# Choosing one of the bismuth-doped crystals by its substitution energy

I tried to identify which of 10 bismuth-doped crystals has a substitution energy matching 1.050 eV within 0.200 eV. For this I ran PET-OMat-S calculations in UPET, one candidate at a time.

Earlier calculations give the distance to the site's neighbours for every candidate. I list them below.

```
candidate   crystal structure                                                               defect  mean distance to neighbours (Å)
BeCd3S4                 P-43m                                           Bi-doped, cell of 32 atoms                             2.50
GeSnSb4Te8                  –                                    Bi-doped, sheet, cell of 28 atoms                             3.12
HfTaCN                     Cm                                           Bi-doped, cell of 24 atoms                             2.44
Cu2Sb                  P4/nmm                                           Bi-doped, cell of 24 atoms                             2.85
CsCaCl3                  Cmmm  Bi-doped, −1.5% biaxial strain in the (110) plane, cell of 30 atoms                             2.84
HfNbN2                  P-3m1                                           Bi-doped, cell of 32 atoms                             2.42
CoNi2S4              I4_1/amd                                           Bi-doped, cell of 28 atoms                             2.59
Ge7Sn                     R3m                                           Bi-doped, cell of 32 atoms                             2.75
Ge2SiN4                  Imma                                           Bi-doped, cell of 28 atoms                             2.18
Mg6GaSb                  Pmm2                                           Bi-doped, cell of 32 atoms                             3.23
```

Among bismuth-doped crystals, a larger distance to the site's neighbours mostly goes with a lower substitution energy, according to earlier results. This helped me decide which candidate to try.

For Bi-doped HfNbN2, the first candidate, I got a substitution energy of 5.749 eV. Because the result was too high, I looked for a larger distance to the site's neighbours and chose Bi-doped GeSnSb4Te8 at 3.12 Å. I got 1.095 eV. This crystal matches the target of 1.050 eV within the tolerance, which ended my search.